# Tuning the volume per atom of Cd2SiGeP4 (I-4) through the share of P replaced by As

For Cd2SiGeP4 (I-4), the share of P replaced by As is varied until the volume per atom reaches 23.1 Å³ within 0.1 Å³. Each run is a PBEsol calculation in CP2K. The data set covers 0, 25, 50, 75 and 100 % and no intermediate settings.

At 75 %, the starting run gives 24.2 Å³. The value is above the target. With only one run, the direction is not yet known, so 100 % is tried next and gives 25.0 Å³. Following a straight line through the last two points, the target should be reached near 41 %. At 50 %, the closest available setting, the result is 23.4 Å³. The last step went the right way but not far enough, so the next run goes further, to 25 %. It gives 22.7 Å³. Between 25 % and 50 %, two neighbouring settings, the results bracket 23.1 Å³, but neither is within the tolerance. 50 % is the nearer of the pair and gives 23.4 Å³. Drawing a straight line between the two results suggests that the target would be reached at about 39 %.